Solution: tuning the ionisation energy of Al3InSb2P2 (Cm) through the thickness of a film with (010) faces

Problem: at which thickness of a film with (010) faces does the ionisation energy of Al3InSb2P2 (Cm) reach 5.634 eV, within 0.010 eV? I answer this with HSEsol calculations in VASP 6.6.1. I did not relax the structures again, as this had been done beforehand with PBE. Runs are only possible at 4.2, 6.3, 8.4 and 10.6 Å.

I start at 6.3 Å, which gives 5.669 eV. This is too high, and one run does not tell me which way to go, so I try 4.2 Å. It gives 5.896 eV. Wrong direction. I switch to the other side, at 8.4 Å, and find 5.664 eV. That moved toward the target but fell short. I continue to 10.6 Å and get 5.632 eV. The result lies within the tolerance, and I end the search.